## Strain along [100] under uniaxial stress as a control on the density of states near the Fermi level of TaGaNi3Cu3 (Pmmm)

My aim in this section is to find the strain along [100] under uniaxial stress at which TaGaNi3Cu3 (Pmmm) attains a density of states near the Fermi level of 1.038 states/eV per atom, to within 0.006 states/eV per atom. The calculations were done with PBE, using CP2K. Calculations are available only at the following settings: -2.4, -1.6, -0.8 and 0 %.

I started the search at -0.8 %, where the value comes out as 1.020 states/eV per atom.

As the value is too low and its dependence on the setting is not yet known, I made a second run at 0 %. It gives 0.988 states/eV per atom.

A linear estimate from the last two results places the target near -1.25 %. I therefore ran at -1.6 %, the closest setting available, which gives 1.051 states/eV per atom.

Since the results for -1.6 % and -0.8 % enclose the target of 1.038 states/eV per atom and no setting lies between these two, the search cannot go further, although neither result is within the tolerance. A linear estimate puts the target at about -1.26 %. The best available setting is -1.6 %, with 1.051 states/eV per atom.